## Screening crystals of space group P2/m by Debye temperature

The task is to find, among 10 crystals of space group P2/m, a crystal with a Debye temperature of 184 K, to within 20 K. Each candidate is calculated separately with MACE-MPA-0+D3(BJ) in MACE. We start from values found in earlier calculations. The following table gives the volume per atom for each candidate.

| candidate | volume per atom (Å³) |
|---|---|
| BaSrAs4O12 | 13.27 |
| Y2ScInN4 | 13.11 |
| Mg4ZrSnO8 | 11.49 |
| ScInCu2O4 | 13.44 |
| Sb4Te4SeS | 29.49 |
| HfSi2GeO8 | 9.34 |
| Mg4TiSnO8 | 10.81 |
| Si3SnO8 | 8.97 |
| Sc2AlInN4 | 10.77 |
| LiInBi4Sb4Te14 | 31.75 |

In earlier results for crystals of space group P2/m, crystals with a larger volume per atom mostly show a lower Debye temperature. The choice of candidate follows this trend.

1. We begin with ScInCu2O4. Its Debye temperature comes out as 364 K.
2. That is too high, so next we pick a crystal with a larger volume per atom: Sb4Te4SeS, at 29.49 Å³. It gives 181 K.

That is close enough to 184 K, and the search ends with this crystal.